For ZnO (wurtzite), a width of the top valence band of 1.89 eV is wanted, with a tolerance of 0.01 eV. The isotropic strain is changed from run to run, and the width of the top valence band is calculated each time with PBE in the unnamed plane-wave code. For this question, the settings at which runs can be carried out are -3, -2.4, -1.8, -1.2, -0.6 and 0 %, and no others.

A value of 1.79 eV is found in the first run, which is made at −1.2 %.
So far the value is too low. One run is not enough to show which way to go, so the calculation is repeated at −1.8 %, giving 1.83 eV.
The value has moved towards the target, but not far enough. So the setting is moved further in the same direction, to −2.4 %, where 1.87 eV is obtained.
Moving in the same direction as before, the next run is made at −3 %. This is done because the last step went the right way but not far enough. It gives 1.92 eV.
The target of 1.89 eV lies between the results for the neighbouring settings −3 % and −2.4 %, but neither result is within the tolerance. No setting meets the target. The closest is −2.4 %, with 1.87 eV. A straight line between the two results reaches the target at about −2.64 %.